The candidates are 8 crystals of space group R-3m that contain oxygen, and the target is a minimum direct gap of 1.635 eV, within 0.060 eV. Calculations with PBE+D3(BJ) in CP2K treat them one at a time.

Earlier calculations provide the formation energy of all candidates, as summarized below.

```
candidate  formation energy (eV/atom)
RbBiO2                         −1.320
LiSbO2                         −1.257
LiAsO2                         −1.264
CsBiO2                         −1.258
KBiO2                          −1.374
BaHgO2                         −1.649
LiBiO2                         −1.355
MgZnO2                         −2.069
```

Within crystals of space group R-3m that contain oxygen, those with a higher formation energy have mostly shown a smaller minimum direct gap in earlier results, and the selection follows this rule.

For CsBiO2, the first candidate, the result is 1.378 eV. A value that is too low calls for a lower formation energy, so KBiO2, whose formation energy is −1.374 eV/atom, is calculated next, giving 1.666 eV. With this result the crystal sought is found, and no further candidates are examined.